### Screening films that contain oxygen by ionisation energy

Which of 13 films that contain oxygen has an ionisation energy of 4.967 eV, within 0.200 eV? The ionisation energy is calculated for one candidate at a time with PBEsol in Quantum ESPRESSO.

From earlier calculations, the candidates have the following mean nearest-neighbour distances:

```
candidate,crystal structure,film,mean nearest-neighbour distance (Å)
V2O5(010),Pmmn,11.7 Å,1.69
CaAlInO4(11-20),R3m,8.5 Å,1.97
CaMnO3(100),Pnma,10.6 Å,1.92
SnO2(100),rutile,11.9 Å,2.05
CdSnO3(001),C2/m,14.1 Å,2.06
Li2NbBiO6(11-20),R-3,10.4 Å,1.95
LaY3O6(010),Cm,7.3 Å,2.19
GeO2(100),P4_12_12,5.0 Å,1.76
HfO2(100),–,"7 Å, O at the surface",2.01
ZrTiO4(001),P2/c,10.2 Å,1.93
TiZnO3(0001),R-3,18.4 Å,1.89
LaScO3(10-10),P6_3/mmc,12.9 Å,2.10
LaAgO2(11-20),R-3m,5.7 Å,2.08
```

The choice follows a trend from earlier results for films that contain oxygen: where the mean nearest-neighbour distance is larger, the ionisation energy is mostly lower. CaMnO3(100) is calculated first and gives 5.469 eV. The value is too high. Moving to a larger mean nearest-neighbour distance, we take CaAlInO4(11-20), whose mean nearest-neighbour distance is 1.97 Å, and obtain 4.964 eV. That matches the target of 4.967 eV, and the search among the crystals stops here.